This page records a search among 11 crystals of space group R3m for a minimum direct gap of 1.98 eV, within 0.07 eV. Each candidate is calculated in turn with PBEsol in CP2K.

From earlier calculations, the following values of formation energy are available for the candidates:

<table>
<tr><th>candidate</th><th>formation energy (eV/atom)</th></tr>
<tr><td>ZrSiC2</td><td>0.02</td></tr>
<tr><td>GePbTeS</td><td>−0.33</td></tr>
<tr><td>GePbTeSe</td><td>−0.31</td></tr>
<tr><td>Al2Ga2InAs5</td><td>−0.29</td></tr>
<tr><td>TiSiC2</td><td>−0.10</td></tr>
<tr><td>KNbO3</td><td>−2.59</td></tr>
<tr><td>HfSiC2</td><td>−0.06</td></tr>
<tr><td>B2PN</td><td>−0.39</td></tr>
<tr><td>Zn4CdSe2S3</td><td>−0.71</td></tr>
<tr><td>YInSeO</td><td>−1.86</td></tr>
<tr><td>AlPN2</td><td>−0.37</td></tr>
</table>

Among crystals of space group R3m, a higher formation energy has mostly been found together with a smaller minimum direct gap in earlier results. The choice of the next candidate was guided by this. First, GePbTeS is tried, giving 0.43 eV. The result is below the target. YInSeO, whose formation energy is lower (−1.86 eV/atom), is calculated next, and 1.94 eV is obtained. This crystal is therefore the one that was sought, and the search ends after two runs.